## Which of the point defects in crystals that contain zinc has the maximum gap near the Fermi level we need

To find a crystal with a maximum gap near the Fermi level of 0.28 eV (within 0.05 eV) among 10 point defects in crystals that contain zinc, I ran PBEsol calculations in VASP 6.6.1, one candidate after another.

Here are the changes in volume per atom of the candidates, as known from previous calculations:

| candidate | crystal structure | defect | change in volume (%) |
|---|---|---|---|
| Zn6Te5Se | P3m1 | 6.67% Sb | -0.27 |
| Mg2ZnCdS4 | R3m | Br-doped, cell of 32 atoms | 2.37 |
| MgZn3Te4 | Amm2 | 25% Sb, −0.75% biaxial strain in the (001) plane | 0.12 |
| ZnHgS2 | P3m1 | 11.1% Ga | -0.56 |
| Zn5HgTe4Se2 | P3m1 | P-doped, cell of 36 atoms | -1.01 |
| Zn3SeS2 | Cm | 8.33% Sb | 2.23 |
| MgZnO2 | R3m | Y-doped, cell of 32 atoms | 3.70 |
| ZnSnSe2 | Pm | Au-doped, cell of 32 atoms | -1.21 |
| Zn4SeS3 | Pm | 16.7% Cl | 3.70 |
| ZnCdTe2 | P3m1 | 25% In | 1.95 |

For point defects in crystals that contain zinc, previous results suggest that where the change in volume per atom is larger, the maximum gap near the Fermi level is mostly larger too. I let that guide the search.

For Zn3SeS2 with 8.33% Sb, the first candidate, the maximum gap near the Fermi level came out as 1.07 eV. Being above the target, this pointed towards a smaller change in volume per atom, so I took ZnHgS2 with 11.1% Ga next, with a change in volume per atom of -0.56 %, and got 0.47 eV. That is too high, so the next candidate had a smaller change in volume per atom: Au-doped ZnSnSe2, at -1.21 %. It gave 0.26 eV. So this is the crystal in question, and the search ended after three runs.